### Dependence of the mean nearest-neighbour distance of LaB6 (Pm-3m) on biaxial strain in the (001) plane

At what biaxial strain in the (001) plane does LaB6 (Pm-3m) have a mean nearest-neighbour distance of 1.849 Å, within 0.004 Å? Calculations with PET-OMat-S in UPET answer this. The data cover the settings -1.5, 0, +1.5 and +3 % and no others.

A first calculation at 0 % returns 1.859 Å.

The value so far is too high. Since stretching a crystal usually moves its atoms apart, the next setting is −1.5 %, on the side this points to. It gives 1.837 Å.

The search ends without a match. The target of 1.849 Å falls between the results for −1.5 % and 0 %, two neighbouring settings, and neither is within the tolerance. 0 % is closer, with 1.859 Å, and a straight line between the results meets the target at about −0.7 %.